Calculations with PBEsol in VASP were used to determine at which strain along [001] under uniaxial stress the maximum zone-centre phonon frequency without LO shift of SiO2 (I4_1/amd) comes to 919.9 cm⁻¹, within 1.0 cm⁻¹. Runs are available at -2, -1, 0, +1 and +2 % and at no other settings, which means the setting in question can only be one of these.

The first run, at 0 %, gives 922.7 cm⁻¹. This is too high, and since one run alone does not show which way to go, a second run is made at +2 %, giving 932.1 cm⁻¹.

A linear estimate from the last two results places the target near −0.6 %. The closest setting available is −1 %, where the value is 917.4 cm⁻¹. The search ended without a setting inside the tolerance. Between the neighbouring settings −1 % and 0 %, the results bracket 919.9 cm⁻¹, yet both miss it by too much. The closest is −1 % with 917.4 cm⁻¹, while linear interpolation places the target near −0.5 %.